### Which of the crystals with the zinc-blende structure has the wanted band gap

We search 9 crystals with the zinc-blende structure for a band gap of 1.23 eV, within 0.05 eV, calculating one candidate at a time with WC in FLEUR. The geometries come from an earlier relaxation with PBEsol. Below, the mean atomic mass is listed for each candidate. These values are already known.

```
candidate  mean atomic mass (u)
CuS                        47.8
CuTe                       95.6
InAs                       94.9
BAs                        42.9
GaAs                       72.3
GaN                        41.9
ZnSe                       72.2
HfC                        95.3
AlAs                       51.0
```

For crystals with the zinc-blende structure, previous calculations show a trend: as the mean atomic mass rises, the band gap mostly falls. A higher mean atomic mass therefore suggests a smaller band gap. We begin with GaN. Its band gap comes out as 1.69 eV. Since the value exceeds the target, AlAs follows, with a higher mean atomic mass of 51.0 u. It yields 1.35 eV. The last value is too high. A higher mean atomic mass points to ZnSe, at 72.2 u, which gives 1.21 eV. This crystal is therefore the one sought, and the search ends after three runs.